Which of these 11 films that contain aluminium reaches an electron affinity of 4.2 eV within 0.1 eV? Running them in turn with HSE06 in VASP. Before these runs, all structures were relaxed with PBEsol.

Known from earlier runs: the band gap of each candidate. See the table.

```
candidate          crystal structure                     film  band gap (eV)
ScAl2InO6(010)                P2_1/c                    5.1 Å           3.71
YSc2AlN4(010)                     Cm                    6.3 Å           2.47
LiAlO2(001)                 P4_12_12                    4.7 Å           5.02
AlGa2Sb3(100)                   Imm2                    6.5 Å           0.25
AlInCu2O4(11-20)               P-3m1                    7.7 Å           1.54
Al2PN(11-20)                     R3m                    6.9 Å           2.22
Sc2AlGaN4(110)                P4/mmm                   10.8 Å           1.53
ScAlInN3(001)                      –  10 Å, Al at the surface           0.97
AlAs(110)                zinc blende                   12.0 Å           1.66
Al2GaSbAs2(11-20)               P3m1                    6.2 Å           0.72
AlSb(110)                zinc blende                   15.2 Å           1.14
```

For films that contain aluminium, a larger band gap mostly goes with a smaller electron affinity. That is from earlier results. We use it to pick the next candidate.

1. First candidate: Sc2AlGaN4(110). Electron affinity: 2.9 eV.
2. Too low a result points to a smaller band gap, and Al2GaSbAs2(11-20), at 0.72 eV, is calculated next, yielding 4.8 eV.
3. Linear estimate: band gap near 0.98 eV. Nearest remaining candidate is ScAlInN3(001), at 0.97 eV. Got 4.5 eV.
4. Too high. Next comes AlSb(110), whose band gap is larger at 1.14 eV. Its result is 4.1 eV.

This is the crystal we were looking for. The search ends.